## Biaxial strain in the (111) plane and the magnetocrystalline anisotropy energy of MnTe (zinc blende)

At which biaxial strain in the (111) plane does the magnetocrystalline anisotropy energy of MnTe (zinc blende) come to 0.03 meV/atom, within a tolerance of 0.01 meV/atom? This is established through calculations with PBEsol using GPAW 26.7.0. Calculations can be performed only at the following settings: -0.75, 0, +0.75 and +1.5 %.

At 0 %, the first run produces a value of 0.00 meV/atom.

The result lies below the target. Since one run alone does not show which way to go, a further calculation follows at −0.75 %. It yields 0.03 meV/atom.

The value falls within the accepted tolerance, which brings the search to an end after two runs.